# Matching a target mean nearest-neighbour distance within a set of crystals that contain hydrogen

Which of 10 crystals that contain hydrogen has a mean nearest-neighbour distance of 1.40 Å, within 0.06 Å? We calculate the mean nearest-neighbour distance with PBEsol in VASP, one candidate at a time.

We already have the mean atomic mass for all candidates. They are listed here.

| candidate | structure | mean atomic mass (u) |
|---|---|---|
| Cs4H3F | Pm-3m | 69.21 |
| YGaTe2H2 | Pmm2 | 69.31 |
| Pb5As3H | P6_3/mcm | 140.20 |
| Sr2HN | P-3m1 | 47.56 |
| Na3AgH4O4 | Cm | 20.41 |
| LaH2F | P4/mmm | 39.98 |
| Ca2OsH6 | Fm-3m | 30.71 |
| VSnH | P-6m2 | 56.89 |
| LiHF2 | R-3m | 11.49 |
| KCuH3 | cubic perovskite | 21.13 |

We use a trend from earlier results. In crystals that contain hydrogen, the mean nearest-neighbour distance is mostly larger when the mean atomic mass is higher.

We calculate LaH2F first. It gives 2.30 Å. The result is above the target. Next: a crystal with a lower mean atomic mass, namely LiHF2 (11.49 u). Result: 1.36 Å. This is the crystal we wanted. It took two runs.